**Adjusting biaxial strain in the (0001) plane to reach a chosen density in TiSiC2 (P3m1)**

Task: find the biaxial strain in the (0001) plane at which the density of TiSiC2 (P3m1) reached 3.60 g/cm³, within 0.01 g/cm³. Calculations were run with PBE in VASP 6.6.1. We could run the calculations at -2, -1, 0, +1 and +2 %, and at no other settings.

Run 1 was made at 0 % and gave 3.52 g/cm³. Since the value was too low and stretching a crystal usually lowers its density, the setting was moved to −1 %. That run gave 3.55 g/cm³. From a straight line through the last two points, the target lay at about −2.7 %. At −2 %, the nearest available setting, the result was 3.59 g/cm³. The result lay within the tolerance, so the search stopped there.